The question is at which strain along [111] under uniaxial stress the minimum direct gap of SiC (zinc blende) reaches 5.350 eV, within 0.020 eV. I answered it with G0W0@PBE calculations in VASP 6.6.1. For the structures I used PBEsol relaxations done in advance, with a different method from the one used here. My runs are limited to 0, +1.5, +3 and +4.5 %, with nothing in between.

At +4.5 % the first calculation gives 5.226 eV. A run at one limit of the range gave a value that is too low. The search can only move inward from there. Next comes +3 %, with a result of 5.362 eV. That meets the target within the tolerance, after two runs.